**Selecting from crystals that contain vanadium by Debye temperature**

Which of 13 crystals that contain vanadium has a Debye temperature of 408.03 K, within 20.00 K? To find out, we calculate the Debye temperature of one candidate after another with PET-OMat-S in UPET.

Earlier calculations provide the mean nearest-neighbour distance for every candidate, as summarised below.

| candidate | mean nearest-neighbour distance (Å) |
|---|---|
| TiVSiGe (Cm) | 2.5960 |
| ZrVN2 (R-3m) | 2.1733 |
| ZrVSiC (R3m) | 2.2580 |
| MgVAsP (P-3m1) | 2.5263 |
| TaVN2 (P-6m2) | 2.1372 |
| VWGe4 (Pmc2_1) | 2.5932 |
| VPt7Si5Ge3 (Pm) | 2.4703 |
| TiVSi4 (F222) | 2.5029 |
| HfVN2 (Imm2) | 2.1502 |
| TiVW2 (P2/m) | 2.6589 |
| VCo2Pb (Heusler) | 2.6566 |
| Zr2HfVN4 (Pmm2) | 2.2059 |
| VCo3NiMo (C2) | 2.5150 |

In earlier results for crystals that contain vanadium, crystals with a larger mean nearest-neighbour distance were mostly found to have a lower Debye temperature. This is taken into account when selecting the next candidate.

For Zr2HfVN4, the first crystal calculated, the result is 550.84 K.

The result lies above the target. We therefore move to a larger mean nearest-neighbour distance and calculate VPt7Si5Ge3 (2.4703 Å), which yields 288.42 K.

This is too low, so a crystal with a smaller mean nearest-neighbour distance is next: ZrVSiC, whose mean nearest-neighbour distance is 2.2580 Å. It gives 412.91 K.

This crystal is the one sought, and the search ends with three runs in total.